# Finding the biaxial strain in the (0001) plane that gives GaSe (R3m) a wanted density

The task is to find the biaxial strain in the (0001) plane at which the density of GaSe (R3m) reaches 4.89 g/cm³, within 0.01 g/cm³. We answer it with optB88-vdW calculations in SIESTA. Calculations are available only at -2, -1, 0, +1 and +2 %, so the answer has to be chosen from among these settings.

We begin at −1 % and obtain 4.82 g/cm³.

As the value we have is too low, we use the fact that stretching a crystal usually lowers its density to decide where to go next. This points to −2 %, for which the calculation gives 4.89 g/cm³.

Since this lies within the tolerance of the target value, we stop here, having made two runs in total.